# Maximum zone-centre phonon frequency without LO shift among crystals of four elements

Goal: among 12 crystals of four elements, find one with a maximum zone-centre phonon frequency without LO shift of 321.5 cm⁻¹, within 20.0 cm⁻¹. Maximum zone-centre phonon frequency without LO shift is calculated one candidate at a time with MACE-MPA-0 in MACE 0.3.16.

Volume per atom of the candidates, from earlier calculations:

```
candidate           volume per atom (Å³)
AgSiBO4 (I-4)                      11.62
Li2YScS4 (C2/m)                    19.27
Mg2ZnGeO4 (Amm2)                   13.94
AlCo2AgTe4 (I-42m)                 27.81
NbSnPb2O6 (P4/mmm)                 14.03
Ti2MoSi4Ge2 (C222)                 14.50
Al2GaInO6 (P-3m1)                  10.53
Sr2HfFeO6 (Fm-3m)                  13.06
NaLaGe2O6 (I-42m)                  11.06
HfTi3Al2C2 (P3m1)                  14.60
Zn2Co6SeC (P4/mmm)                 13.15
Ti2TaWN4 (P3m1)                    10.04
```

For crystals of four elements, a larger volume per atom has mostly gone with a lower maximum zone-centre phonon frequency without LO shift in earlier results. That trend steers the selection.

The first crystal calculated is NbSnPb2O6, with a maximum zone-centre phonon frequency without LO shift of 586.6 cm⁻¹.

This is too high, so a crystal with a larger volume per atom comes next: Li2YScS4, whose volume per atom is 19.27 Å³. It gives 319.0 cm⁻¹.

The result is close enough to 321.5 cm⁻¹, so this crystal is the one. Search finished.